This entry records a search for the biaxial strain in the (0001) plane at which SiC (P6_3mc) has a band gap of 2.078 eV, to within 0.020 eV. All runs use PBEsol in GPAW. No settings other than -3.6, -2.4, -1.2 and 0 % could be computed in this series.

At 0 %, the result was 2.177 eV. Because the first run was made at the extreme setting and its result was too high, the search can proceed in one direction only. The run at -2.4 % followed and gave 1.961 eV. The last two results, joined by a straight line, indicate roughly -1.1 %. At -1.2 %, the closest setting, the result was 2.083 eV. The target is thus met within the tolerance, and the search concludes.